Volume per atom as a handle on the pressure of Ni (diamond)

Which volume per atom gives Ni (diamond) a pressure of 17.6 GPa, within 1.0 GPa? Calculations with r2SCAN in the unnamed plane-wave code will tell us. Before guessing, remember that the setting can only be 13.869, 14.5, 15.76 and 17.021 Å³, because those are the runs we are able to do.

First we try 15.76 Å³, which gives 0.0 GPa. We are too low at this point. The physics helps here: a smaller volume means a higher pressure. So we move to 14.5 Å³, and that gives 10.6 GPa. A linear estimate from the last two runs points to about 13.67 Å³. Taking the nearest available setting, 13.869 Å³, we get 18.2 GPa. Here the result is inside the tolerance, and the search is done after three runs.